**Finding the strain along [0001] under uniaxial stress that gives Zn2TeSe (R3m) a chosen minimum direct gap**

We want the strain along [0001] under uniaxial stress that brings the minimum direct gap of Zn2TeSe (R3m) to 0.465 eV. A deviation of up to 0.008 eV is accepted. The runs use PBEsol, in VASP. We can only run the calculations at -2, -1, 0, +1 and +2 %.

To begin, we take 0 %. This yields 0.505 eV.

The value is above the target. To find out which way to move, we add a run at +1 %. This gives 0.462 eV.

The target is met, so the search finishes.

To hit 0.465 eV exactly, one would need about +0.93 %, by interpolation between the runs.